Using HSE06@PBE in GPAW, we look for the thickness of a film with (10-10) faces at which ZnSe (wurtzite) reaches a minimum direct gap of 3.3 eV, allowing a deviation of 0.1 eV. These calculations start from structures relaxed with PBEsol, not with the method used for the properties themselves. The calculations can only be run at the following settings: 3.4, 6.9, 10.3 and 13.8 Å.

Our first run is at 10.3 Å. It gives 2.8 eV.

This value lies below the target. One run alone does not tell us in which direction to go, so we try 13.8 Å next and obtain 2.7 eV.

That step went in the wrong direction. A run on the other side, at 3.4 Å, yields 3.3 eV.

Since this lies within the tolerance, no further runs are needed. In total the search took three runs.